This search targets an in-plane stress of −2.2 GPa, within 0.4 GPa, for CoNiSiGe (P4mm). The variable is the biaxial strain in the (100) plane, and PET-OMat-S calculations in UPET 0.3.1 supply each value. Runs are available at -3, -1.5, +1.5 and +3 % and at no other settings.

Starting at −3 %, we find −5.3 GPa.

The search now has a value that is too low. Because more stretching needs more tensile stress, it turns to +1.5 %, and this run produces 1.6 GPa.

The two most recent runs define a straight line that meets the target at about −1.0 %. The run at −1.5 %, the nearest available setting, gives −2.1 GPa.

With this result inside the tolerance, the search concludes.